**Pressure as a route to a target volume per atom in Bi2O3 (P-3m1)**

At which pressure does the volume per atom of Bi2O3 (P-3m1) reach 15.16 Å³, within 0.03 Å³? Calculations with PBE in GPAW 26.7.0 answer this. Only 0, 1.5, 3 and 4.5 GPa are possible as settings for the runs.

The first setting is 1.5 GPa, and it gives 15.55 Å³. So far the result is too high. It is known that pressure lowers the volume per atom. This points to 3 GPa as the next setting, which gives 15.36 Å³. A linear estimate from the last two runs points to about 4.6 GPa. The closest setting on offer is 4.5 GPa. It gives 15.18 Å³. This meets the target. At 4.5 GPa the value is 15.18 Å³, close enough to 15.16 Å³. It took three runs.